The aim is to find, among 11 crystals of three elements, a crystal with a mean nearest-neighbour distance of 2.67 Å, allowing 0.02 Å. Calculations with PET-OMat-S+D3(BJ) in UPET 0.3.1 are done for one candidate after another. The table below lists the mean atomic mass of each candidate, which is already known.

| candidate | mean atomic mass (u) |
|---|---|
| SnSeS (C2/m) | 77 |
| AlGa2Sb3 (P3m1) | 89 |
| InAgCl4 (C2/m) | 61 |
| Cd4SnS6 (Cc) | 69 |
| GaInSb2 (R3m) | 107 |
| Sn5Se2S8 (P-3m1) | 67 |
| Y3AlN4 (R-3m) | 44 |
| Al3InN4 (Cm) | 31 |
| Na2MgSe2 (Ibam) | 46 |
| W2SeS3 (Cm) | 90 |
| LiIn5Te8 (C2) | 114 |

Earlier results give a useful pointer here: among crystals of three elements, those with a higher mean atomic mass tend, in most cases, to have a larger mean nearest-neighbour distance as well. Starting with SnSeS, we obtain a mean nearest-neighbour distance of 2.64 Å. As the value is too low, the next candidate should have a higher mean atomic mass. For AlGa2Sb3, with 89 u, the calculation gives 2.66 Å. That crystal meets the target within the tolerance, so the search concludes here, having taken two runs.